Problem: which of 8 crystals that contain selenium has a minimum direct gap of 3.2 eV, to within 0.1 eV? We calculate the minimum direct gap with r2SCAN+SOC in VASP, one candidate at a time. Before the calculations, all structures were relaxed with a different method, r2SCAN.

The table lists the mean atomic mass of the candidates, which is known in advance.

```
candidate,mean atomic mass (u)
BaCu2Se2 (I4/mmm),84.47
Mg3Hg2Se5 (I-4m2),86.90
Be3HgSe2S2 (Pmm2),56.21
MgSe (NiAs type),51.64
MgSe (P4_2/mnm),51.64
PbSe (rock salt),143.09
Cd2TeSe (P-4m2),107.85
GaAgSe2 (P-4m2),83.88
```

For crystals that contain selenium, earlier results suggest a simple rule: a higher mean atomic mass usually means a smaller minimum direct gap. We let this rule steer the search.

Our first candidate, PbSe, gives 0.3 eV. As the value falls short of the target, the next candidate is chosen with a lower mean atomic mass. This is Be3HgSe2S2 (56.21 u), which yields 1.9 eV. The result is below target, so MgSe (NiAs type), with a lower mean atomic mass of 51.64 u, is next. It gives 3.1 eV. The search ends here, since this is the crystal we wanted.